Among 12 crystals of space group I-4m2 that contain sulfur, a crystal with a minimum direct gap of 1.0 eV within 0.1 eV is sought. The candidates are calculated one after another with r2SCAN in VASP.

Earlier calculations provide the formation energy for each candidate, as summarized below.

```
candidate	formation energy (eV/atom)
Zn3TeS2	-0.79
Mg2Cd3TeS4	-1.06
Mg3Hg2S5	-1.06
Mg3Se2S	-1.53
Zn5TeSe2S2	-0.81
Sc2GeS4	-1.53
Pb5TeSe2S2	-0.42
Cd5TeSe2S2	-0.72
Cd3TeS2	-0.69
Zn2BeSeS2	-0.97
Zn5SeS4	-0.95
ZnCd2Se2S	-0.79
```

Earlier results for crystals of space group I-4m2 that contain sulfur show that those with a higher formation energy mostly have a smaller minimum direct gap. This trend was used to guide the choice of candidates. The first crystal examined is Zn2BeSeS2, and its minimum direct gap is 3.0 eV. To lower the result, a crystal with a higher formation energy is selected: Pb5TeSe2S2 (-0.42 eV/atom). Its calculation yields 0.8 eV. The result lies below the target. Accordingly, Cd3TeS2, whose formation energy of -0.69 eV/atom is lower, is calculated next and gives 1.0 eV. The target of 1.0 eV is reached within the tolerance, and the search was completed after three runs with this crystal.